Ag2PdO2 (Immm): the biaxial strain in the (010) plane needed for a target volume per atom

The aim is the biaxial strain in the (010) plane at which the volume per atom of Ag2PdO2 (Immm) comes to 13.31 Å³, within 0.03 Å³. The runs use r2SCAN in VASP 6.6.1. Only the settings -2, -1, 0, +1 and +2 % can be computed.

The first run, at 0 %, gives 13.64 Å³. The value so far is too high. Since stretching a crystal usually gives it more volume, the next run uses -1 %, which gives 13.48 Å³. The linear estimate from the last two runs is about -2.1 %. The closest setting available is -2 %, which gives 13.32 Å³. This matches the target within the tolerance. The search ends here, after three runs.